Using VASP with PBE, we search for the pressure that brings the lattice parameter b of SrSnS3 (Amm2) to 7.482 Å within 0.007 Å. The accessible settings are restricted to 0, 1.5, 3 and 4.5 GPa.

Starting at 0 GPa gives 7.539 Å. The result so far is too high. Given that pressure usually shortens the lattice parameters, 1.5 GPa is run next and yields 7.486 Å. This is within tolerance, and the search ends.